Our goal here is a volume per atom of 10.54 Å³ for MgZn2O3 (P-3m1), within 0.03 Å³. We vary the biaxial strain in the (0001) plane and calculate each setting with SevenNet-0 in SevenNet 0.13.0. The runs are limited to 0, +1.5, +3 and +4.5 %, and nothing in between.

The first run, at 0 %, gives 10.00 Å³. Right now we are too low. Here the physics helps: stretching a crystal usually gives it more volume. That points us to +1.5 %, which gives 10.18 Å³. A straight line through our last two results says about +4.5 %. We pick +4.5 %, the setting nearest to it, and get 10.53 Å³. That falls inside the tolerance around the target, and we are done after three runs.